**Setting the uniaxial stress of LaTaO4 (P2/c) by adjusting the strain along [001] under uniaxial stress**

The question here is at which strain along [001] under uniaxial stress the uniaxial stress of LaTaO4 (P2/c) reaches 1.050 GPa, to within 0.200 GPa. We answer it with r2SCAN+rVV10 calculations in the unnamed code. Only the settings -1, -0.5, +0.5 and +1 % are available for runs.

Starting at −1 %, the result is −1.887 GPa. So far the result is too low, and we know that more stretching needs more tensile stress. That points to −0.5 % as the next setting. It gives −0.947 GPa. A straight line through the last two runs reaches the target at about +0.56 %. The nearest available setting is +0.5 %, which gives 0.940 GPa. That is close enough to the target of 1.050 GPa, and the search stops after three runs.